Which crystal, of 10 single layers, reaches an ionisation energy of 6.3 eV, within 0.2 eV? Candidates are calculated singly with SCAN in VASP. The crystal structures were relaxed beforehand with PBE.

Earlier calculations give the band gap of each candidate:

<table>
<tr><th>candidate</th><th>band gap (eV)</th></tr>
<tr><td>CdSiCl6</td><td>4.303</td></tr>
<tr><td>MgZnCl4</td><td>5.139</td></tr>
<tr><td>CdGeCl6</td><td>2.904</td></tr>
<tr><td>PtSnSe4</td><td>1.145</td></tr>
<tr><td>ZrPtS4</td><td>1.138</td></tr>
<tr><td>CdSnCl6</td><td>3.409</td></tr>
<tr><td>Pb4SO3</td><td>1.760</td></tr>
<tr><td>Mo2TeS3</td><td>1.567</td></tr>
<tr><td>CdO</td><td>0.233</td></tr>
<tr><td>Ga2In4Se3S3</td><td>1.828</td></tr>
</table>

Earlier results for single layers show that those with a larger band gap mostly have a higher ionisation energy. This guides the choice of candidate.

The search starts with MgZnCl4, which gives 8.4 eV.

The last result is too high. A smaller band gap points to CdGeCl6 (2.904 eV), which gives 8.1 eV.

Too high. Next comes ZrPtS4, with a smaller band gap of 1.138 eV. Result: 6.4 eV.

A match. Search finished after three runs.